Adjusting pressure to reach a set lattice parameter c for NaScO2 (I4_1/amd)

At which pressure does the lattice parameter c of NaScO2 (I4_1/amd) come to 9.360 Å, within 0.010 Å? This is determined by calculations with SevenNet-l3i5 in SevenNet 0.13.0. Runs can only be made at the following settings: 0, 1.5, 3, 4.5 and 6 GPa.

The initial calculation is made at 4.5 GPa and returns 9.312 Å. Status: the value is too low. It is known that pressure usually shortens the lattice parameters. Setting 1.5 GPa lies on the side this indicates, and its result is 9.423 Å. Fitting a straight line to the last two results puts the target near 3.2 GPa. A run at 3 GPa, the nearest available setting, yields 9.366 Å. This is within tolerance of the target, and the search ends.